Which of 11 crystals of space group P3m1 that contain tin has a density of states near the Fermi level of 0.09 states/eV per atom, within 0.02 states/eV per atom? The density of states near the Fermi level is calculated with PBEsol in VASP, one candidate at a time. Earlier calculations already give the volume per atom of each candidate:

| candidate | volume per atom (Å³) |
|---|---|
| PdPtSnSb | 20.1 |
| In4Au3Sn2 | 23.8 |
| GeSn5C4 | 18.3 |
| Si4GeSn3 | 25.5 |
| TiSnO | 18.7 |
| Pd3Pt2Ge2Sn3 | 19.8 |
| MnSnAsN | 17.8 |
| TiSn2C3 | 14.3 |
| CdSnP2 | 25.3 |
| CuAgSnBi | 21.7 |
| Ta2GeSn | 22.0 |

Earlier results for crystals of space group P3m1 that contain tin show that those with a larger volume per atom mostly have a lower density of states near the Fermi level, which helps guide the choice.

1. The search opens with In4Au3Sn2, and the result is 0.34 states/eV per atom.
2. That is too high, so a crystal with a larger volume per atom is next: Si4GeSn3, whose volume per atom is 25.5 Å³. It gives 0.03 states/eV per atom.
3. Using a linear estimate, a volume per atom of about 25.2 Å³ should hit the target. The best match left is CdSnP2, with 25.3 Å³, and its result is 0.17 states/eV per atom.

The search ends without a match. Based on the results so far and the rule guiding the search, the wanted crystal should have a volume per atom between 25.3 Å³ and 25.5 Å³, but none of the untried candidates falls in that range. The closest result was Si4GeSn3's, at 0.03 states/eV per atom. This took three runs in total.